Screening crystals of space group R-3m for a given band gap

Using B3LYP in VASP, we calculate the band gap of 10 crystals of space group R-3m one by one until a value of 2.6 eV, within 0.1 eV, is found. All structures used here were relaxed beforehand with PBEsol. The mean atomic mass of each candidate is already known and is listed below.

```
candidate  mean atomic mass (u)
CdPb3Te4                 155.55
GeSnTe2                  111.63
RbBiSe2                  113.10
K3Cu3P2                   46.23
GaCuO2                    41.32
NaYS2                     44.00
K3Cu3As2                  57.22
NaInF4                    35.63
K3Cu3Sb2                  68.93
CdPb3Se4                 131.24
```

For crystals of space group R-3m, earlier results indicate that the band gap is mostly smaller where the mean atomic mass is higher. This trend guides the search. As the first candidate, GaCuO2 has a band gap of 2.9 eV. The value is too high. We therefore turn to K3Cu3P2, whose mean atomic mass is higher at 46.23 u, and obtain 2.6 eV. The search is thus complete after two runs, with this crystal as the result.